Which of 16 crystals that contain gallium has a volume per atom of 16.0 Å³, within 0.7 Å³? Candidates are calculated one after another with MACE-MPA-0, run in MACE.

Known in advance for all candidates is the mean atomic mass, given in the following table.

| candidate | mean atomic mass (u) |
|---|---|
| AlGa4BSb6 (Cm) | 87.27 |
| YGaN2 (P4/mmm) | 46.66 |
| La2AlGaO6 (P4/mmm) | 47.05 |
| MgGaCu2 (I-4m2) | 55.28 |
| Ga2In4SbAs2P3 (Cm) | 80.27 |
| GaAl3N4 (P-4m2) | 25.84 |
| ScAlGaIn3N6 (Cm) | 47.51 |
| GaSbAsP (R3m) | 74.34 |
| AlGa4P5 (R3m) | 46.07 |
| Ti4GaSn (P-6m2) | 63.32 |
| AlGa2As2N (P3m1) | 55.05 |
| GaB3As4 (P-43m) | 50.23 |
| Ga2AsP (R3m) | 61.34 |
| Al2GaIn9As12 (Cm) | 85.67 |
| Lu2GaPt8Sb (R3m) | 175.17 |
| Ga2In2GeO8 (C2/m) | 43.82 |

Among crystals that contain gallium, a higher mean atomic mass has mostly gone with a larger volume per atom in earlier results. The choice is guided by this.

GaAl3N4 is calculated first. Its volume per atom comes out as 10.9 Å³. To bring the result up, AlGa2As2N is calculated next, with a higher mean atomic mass of 55.05 u. It gives 18.8 Å³. A linear estimate from the last two results places the target near a mean atomic mass of 44.70 u. The closest remaining candidate, Ga2In2GeO8 at 43.82 u, gives 13.0 Å³. From a straight line through the two latest results, a mean atomic mass of about 49.63 u is expected to meet the target. GaB3As4, with 50.23 u, is nearest among the remaining ones. Result: 16.0 Å³. This crystal matches the target, so the search is stopped. Total: four runs.